This section looks for a crystal among 8 crystals of space group P2_1/c that contain oxygen whose minimum direct gap is 3.003 eV, give or take 0.090 eV. Candidates are calculated one by one with PBE+D3(BJ) in VASP 6.6.1. The candidates and their known mean atomic mass are as follows.

| candidate | mean atomic mass (u) |
|---|---|
| GaH3O3 | 17 |
| ScH3O3 | 14 |
| AlH3O3 | 11 |
| VOF3 | 25 |
| NaBH4O4 | 10 |
| InH3O3 | 24 |
| Sn5O6 | 63 |
| SbOF | 52 |

Earlier work on crystals of space group P2_1/c that contain oxygen suggests a helpful rule for them: where the mean atomic mass is higher, the minimum direct gap is mostly smaller. This guides the choice.

Our first calculation, for AlH3O3, yields 5.608 eV. Too high, so a higher mean atomic mass is called for. The next choice is SbOF, at 52 u, and it yields 2.973 eV. It therefore matches the target of 3.003 eV, and the search is complete.